The task is to determine the biaxial strain in the (0001) plane at which the volume per atom of ZnCdSe2 (P3m1) reaches 28.0 Å³, within 0.1 Å³. This is addressed by calculations with PBE in CP2K. Only the following settings can be evaluated: 0, +1.2, +2.4 and +3.6 %.

At 0 %, the initial run gives 26.9 Å³.

At this stage the result is too low. It is known that stretching a crystal usually gives it more volume. The search therefore moves to +1.2 %, where the value is 27.3 Å³.

A straight line through the last two runs reaches the target at about +3.3 %. The nearest available setting is +3.6 %, which gives 28.2 Å³.

The target lies between the results at +1.2 % and +3.6 %, so the next run is made at +2.4 %, between the two. It gives 27.7 Å³.

Although the results for +2.4 % and +3.6 % enclose the target of 28.0 Å³, neither lies within the tolerance, and no setting between them is available. The closest result is 28.2 Å³, obtained with +3.6 %. A linear estimate puts the required setting at about +3.1 %.